To find which of 12 films with (100) faces reaches an ionisation energy of 3.92 eV within 0.10 eV, the candidates are calculated one by one with PBE in SIESTA. All calculations start from structures relaxed earlier with PBEsol. Earlier calculations give the band gap of each candidate, as listed below.

```
candidate      crystal structure             film  band gap (eV)
Ca2Sb(100)                I4/mmm            4.7 Å            0.4
Si3Ge2C(100)               I-4m2  7.3 Å, H-capped            0.5
ZnSiN2(100)               Pna2_1           13.1 Å            2.2
Si2Ge3Sn(100)              I-4m2  4.0 Å, H-capped            1.5
LaClO(100)                P4/nmm           10.2 Å            4.1
Sc2O3(100)                  C2/m            4.3 Å            3.7
TiWO5(100)                Pmn2_1            5.7 Å            1.6
Mg4ZnO5(100)                C2/m           17.2 Å            0.2
GaIn4P5(100)                Imm2            6.1 Å            0.6
HfGeO4(100)                I-4m2            7.7 Å            2.7
RbLiS(100)                P4/nmm           10.9 Å            2.5
SrHfO3(100)               I4/mcm            5.7 Å            4.0
```

For films with (100) faces, earlier results indicate that a larger band gap usually comes with a higher ionisation energy. The search uses this as a guide. Starting with TiWO5(100), the calculation gives 6.75 eV. Since the value is too high, a crystal with a smaller band gap is chosen next. This is Mg4ZnO5(100), with 0.2 eV, and it gives 3.97 eV. Here the tolerance is met, and this crystal is the one that was looked for.